Selecting from films with (010) faces by band gap

We seek, among 12 films with (010) faces, one with a band gap of 3.806 eV (tolerance 0.200 eV). Candidates are calculated one by one with PBEsol in Quantum ESPRESSO. Earlier calculations give the mean nearest-neighbour distance of each candidate, listed below.

```json
[
  {"candidate": "SrSO3(010)", "crystal structure": "P2_1/m", "film": "7.9 Å", "mean nearest-neighbour distance (Å)": 1.733},
  {"candidate": "Cu5Pt(010)", "crystal structure": "Cmmm", "film": "21.5 Å", "mean nearest-neighbour distance (Å)": 2.531},
  {"candidate": "AlGa2N3(010)", "crystal structure": "Imm2", "film": "14.2 Å", "mean nearest-neighbour distance (Å)": 1.892},
  {"candidate": "YScIn2N4(010)", "crystal structure": "Cm", "film": "6.6 Å", "mean nearest-neighbour distance (Å)": 2.138},
  {"candidate": "Y2HfSiO7(010)", "crystal structure": "Cm", "film": "13.8 Å", "mean nearest-neighbour distance (Å)": 1.852},
  {"candidate": "LaNbO4(010)", "crystal structure": "C2/c", "film": "17.1 Å", "mean nearest-neighbour distance (Å)": 1.957},
  {"candidate": "IrGe(010)", "crystal structure": "Pnma", "film": "5.3 Å", "mean nearest-neighbour distance (Å)": 2.424},
  {"candidate": "YSc2N3(010)", "crystal structure": "Immm", "film": "4.6 Å", "mean nearest-neighbour distance (Å)": 2.151},
  {"candidate": "Li2AgCl3(010)", "crystal structure": "Immm", "film": "13.1 Å", "mean nearest-neighbour distance (Å)": 2.534},
  {"candidate": "AgPt2Ir(010)", "crystal structure": "–", "film": "8 Å, Ag at the surface", "mean nearest-neighbour distance (Å)": 2.674},
  {"candidate": "TiMo3CN(010)", "crystal structure": "Imm2", "film": "4.2 Å", "mean nearest-neighbour distance (Å)": 2.083},
  {"candidate": "PdPtSi2(010)", "crystal structure": "Pmc2_1", "film": "18.0 Å", "mean nearest-neighbour distance (Å)": 2.405}
]
```

Earlier results suggest that, for films with (010) faces, a larger mean nearest-neighbour distance usually comes with a smaller band gap, so we choose accordingly. The calculation for IrGe(010), taken first, gives 0.000 eV. Since the value falls short of the target, we choose a smaller mean nearest-neighbour distance: SrSO3(010) (1.733 Å), which gives 3.987 eV. That is close enough to the target, so this crystal is the answer.